### Tuning the uniaxial stress of TiN (rock salt) by strain along [001] under uniaxial stress

At which strain along [001] under uniaxial stress does the uniaxial stress of TiN (rock salt) come to 10.5 GPa, within 1.0 GPa? We answer this with rSCAN calculations in VASP 6.6.1. Runs are available at -2, -1, +1 and +2 % and at no other setting.

A first calculation at -1 % gives -6.2 GPa.

It is known that more stretching needs more tensile stress. As the present result is too low, the search continues with +2 % and finds 10.5 GPa.

The result lies within the tolerance, which ends the search after two runs.